# Finding the pressure at which Li2TaNbO6 (R-3) reaches the wanted band gap

Using PBE in Quantum ESPRESSO, we search for the pressure at which the band gap of Li2TaNbO6 (R-3) equals 3.00 eV within 0.01 eV. Only the settings 0, 3, 6, 9 and 12 GPa are available for runs.

We start at 0 GPa and obtain 2.82 eV. Result of the first run: too low, at the end of the range of settings. The search therefore continues on the one remaining side, with 6 GPa, which gives 2.94 eV. The last two runs, joined by a straight line, point to about 9.0 GPa. The nearest setting available is 9 GPa, which gives 2.99 eV. That lies within tolerance of the target of 3.00 eV. The search ends after three runs.

The table lists every run above in the order it was made.

| pressure (GPa) | band gap (eV) |
|---|---|
| 0 | 2.82 |
| 6 | 2.94 |
| 9 | 2.99 |